The 11 crystals that contain lithium are searched for an elastic constant C12 of 45.75 GPa, within 2.00 GPa, by calculating one candidate at a time with PBEsol in VASP 6.6.1.

Values of volume per atom for the candidates, taken from earlier calculations:

```
candidate             volume per atom (Å³)
Rb2Li2Br2O (I4/mmm)                 23.531
CaLiAs (P-6m2)                      20.973
Li3NbTe4 (P-43m)                    34.520
LiFe3 (Cu3Au type)                  10.599
Li2InCu (Heusler)                   14.849
LiMgBi (P4/nmm)                     22.660
Li2MgIn (Heusler)                   18.199
Li3VTe3S (R3m)                      30.523
BaLi4Se2I2 (P4/mmm)                 29.040
LiCuS (half-Heusler)                13.738
LiAuSe (P4/mmm)                     22.325
```

The choice is guided by earlier results for crystals that contain lithium: where the volume per atom is larger, the elastic constant C12 is mostly lower.

Starting with LiMgBi gives 31.39 GPa. Too low, hence a smaller volume per atom. Li2MgIn, at 18.199 Å³, gives 27.34 GPa. The result for Li2MgIn goes the wrong way, showing that volume per atom is not all that counts. The search continues. Since the value is too low, the search moves to a smaller volume per atom: Li2InCu (14.849 Å³), giving 44.61 GPa. With the result inside the tolerance of the target, this crystal is the one sought. The search took three runs.